Finding a given density among crystals with the cubic Laves structure

A density of 8.36 g/cm³, within 0.30 g/cm³, is sought among 13 crystals with the cubic Laves structure. The density of each candidate is obtained separately from a PBE calculation in VASP 6.6.1.

For each candidate, the table gives the mean atomic mass, which is known in advance.

```
candidate  mean atomic mass (u)
BiTe2                       155
NaB2                         15
MnRh2                        87
K2Ta                         86
Ca2I                         69
CuRu2                        89
Zr2Mo                        93
Zr2Ta                       121
TlSi2                        87
La2Os                       156
ZrMo2                        94
LiGa2                        49
IrPb2                       202
```

Earlier results for crystals with the cubic Laves structure show that those with a higher mean atomic mass mostly have a higher density, and this guides the choice of candidates.

The calculation for IrPb2, the first candidate, yields a density of 12.76 g/cm³. As the result is too high, the search moves to a lower mean atomic mass and takes Zr2Ta (121 u), which comes out at 9.46 g/cm³. Following a straight line through the last two results, the target should lie at a mean atomic mass of about 94 u. The nearest candidate still available is ZrMo2, with 94 u, and it gives 8.52 g/cm³. With this the result falls inside the tolerance, which identifies the crystal that was looked for.